### Identification of a crystal with a target bulk modulus among crystals that contain platinum

Among 8 crystals that contain platinum, one is to be found whose bulk modulus equals 276.8 GPa within a tolerance of 7.0 GPa. The candidates are calculated one after another, with PBEsol in VASP 6.6.1. For each candidate, the formation energy has been calculated previously. These values are collected in the table.

| candidate | structure | formation energy (eV/atom) |
|---|---|---|
| NiPt3 | Cu3Au type | -0.0626 |
| PtPb | NiAs type | -0.2120 |
| PtSi | Pnma | -0.7388 |
| PtRhIr2 | I4/mmm | 0.0393 |
| LiPt7 | Fm-3m | -0.2506 |
| Al8Pt3Ru5 | Pm-3m | -0.8803 |
| PtSn2 | fluorite | -0.4869 |
| LiIn2Pt | Heusler | -0.5285 |

Earlier results for crystals that contain platinum show that those with a higher formation energy mostly have a higher bulk modulus. This is used to guide the choice of the next candidate.

A first calculation is made for PtPb, giving 111.9 GPa. A value below the target calls for a crystal with a higher formation energy. The choice falls on PtRhIr2 (0.0393 eV/atom), which yields 341.4 GPa. If the last two results are joined by a straight line, the target corresponds to a formation energy of roughly -0.0314 eV/atom. Among those not yet calculated, NiPt3 (-0.0626 eV/atom) is nearest, and the result is 272.0 GPa. This crystal meets the target within the tolerance, and no further candidates are examined after three runs.